Adjusting the pressure to reach a set band gap in SiO2 (Pbcn)

At which pressure does the band gap of SiO2 (Pbcn) come to 5.78 eV, within 0.03 eV? This was determined from PBEsol calculations performed in the unnamed plane-wave code. Runs are available at -2, -1, 0, 0.3, 0.7, 1.5, 3, 5 and 7.5 GPa and at no other settings.

The search started at 0 GPa, where the value obtained was 5.63 eV.

The value is too low, and one point alone does not indicate the direction of the trend. A second run at 3 GPa gave 5.79 eV.

With this value inside the tolerance, the search was concluded.

An interpolation between the runs indicates that 5.78 eV itself would be obtained at roughly 2.813 GPa.